Selecting a crystal with a prescribed longitudinal speed of sound from crystals of three elements

The search covers 12 crystals of three elements and seeks a longitudinal speed of sound of 4.8 km/s, within 0.1 km/s. The longitudinal speed of sound of each candidate is calculated separately with PET-MAD-S 1.6 in UPET 0.3.1.

For each candidate, the mean nearest-neighbour distance is known from earlier calculations and is given below.

```
candidate         structure  mean nearest-neighbour distance (Å)
SrInN              P4_2/mmc                                 2.34
Nb3Ga3N8                 Pm                                 1.93
AlIrMo6               P-4m2                                 2.53
Sn3SeS2               P-3m1                                 2.93
ZrTiN2               P4/mmm                                 2.22
HfWO4                  Pmmm                                 2.02
WMo2N3                P-3m1                                 2.17
YHfRu2               P4/mmm                                 2.84
Si12Ge3Sn               R3m                                 2.38
BaZrO3     cubic perovskite                                 2.28
CsLuF4                 R-3m                                 2.32
MgSnBi2                 R3m                                 2.87
```

For crystals of three elements, earlier results indicate that the mean nearest-neighbour distance and the longitudinal speed of sound mostly move in opposite directions: a larger mean nearest-neighbour distance tends to accompany a smaller value of longitudinal speed of sound. The choice of candidates follows this.

First, Si12Ge3Sn is calculated, giving a longitudinal speed of sound of 6.7 km/s. The result lies above the target. The search therefore moves to YHfRu2, whose mean nearest-neighbour distance is larger at 2.84 Å, and obtains 4.6 km/s. The result lies below the target. The search therefore moves to AlIrMo6, whose mean nearest-neighbour distance is smaller at 2.53 Å, and obtains 5.6 km/s. Taken together with the rule that guided the search, the results so far place the mean nearest-neighbour distance of the wanted crystal between 2.53 Å and 2.84 Å. None of the untried candidates has a mean nearest-neighbour distance in that interval, so the search ends here after three runs. The closest result was that of YHfRu2, at 4.6 km/s.